Task: find the strain along [0001] under uniaxial stress that gives Zn2Cd2SeS3 (R3m) a minimum direct gap of 0.24 eV, within 0.01 eV. The answer comes from PBEsol calculations done in VASP 6.6.1. The available settings are -1.5, 0, +1.5 and +3 %, and no others can be run.

Starting at 0 %, the calculation gives 0.45 eV.

The result is too high, but a single run does not show the direction. The next run, at +1.5 %, gives 0.35 eV.

A straight line through the last two points crosses the target at about +3.1 %. Of the available settings, +3 % is nearest. It gives 0.24 eV.

This is within the tolerance, and the search ends after three runs.

The following table gives each run in sequence, from first to last.

```
strain (%)	minimum direct gap (eV)
0	0.45
1.5	0.35
3	0.24
```